Picking one of the crystals that contain tin by its minimum direct gap

This section searches 13 crystals that contain tin for one with a minimum direct gap of 3.042 eV. A deviation of 0.090 eV is allowed. Each candidate is calculated separately with HSE06 in VASP. A relaxation with PBE was done first. The calculations here use the resulting structures. For all candidates, the mean atomic mass is already available. The following table lists it.

| candidate | mean atomic mass (u) |
|---|---|
| GeSnO4 (Pmn2_1) | 42.56 |
| TiSnO4 (I4_1md) | 38.43 |
| MgZn2SnO4 (P3m1) | 42.22 |
| TiSn3O8 (C222) | 44.33 |
| SiSnC2 (P6_3mc) | 42.70 |
| ZnSnO3 (R-3) | 46.42 |
| Ge3SnO8 (Pmmm) | 38.72 |
| VAlSn2O8 (I-4) | 36.94 |
| ZnHgSnTe3 (P3m1) | 127.91 |
| SnPb2Te2Se (P-3m1) | 144.55 |
| Sn2SeS (Pmn2_1) | 87.11 |
| SiSnP2 (P3m1) | 52.19 |
| KScSn2O6 (Amm2) | 41.75 |

Earlier results for crystals that contain tin show a trend. Those with a higher mean atomic mass mostly have a smaller minimum direct gap. We use this to guide the choice.

The search begins with KScSn2O6. Its minimum direct gap is 3.313 eV. The value lies above the target. A crystal with a higher mean atomic mass is therefore next. This is SiSnP2, at 52.19 u. The result is 1.917 eV. I drew a straight line through the last two results. It meets the target at a mean atomic mass of roughly 43.78 u. TiSn3O8 is nearest to this, with 44.33 u, and gives 4.036 eV. A linear estimate from the last two results gives a mean atomic mass of about 48.02 u. The closest remaining candidate is ZnSnO3, at 46.42 u. Its result is 3.057 eV. This crystal meets the target. No further candidates need to be checked.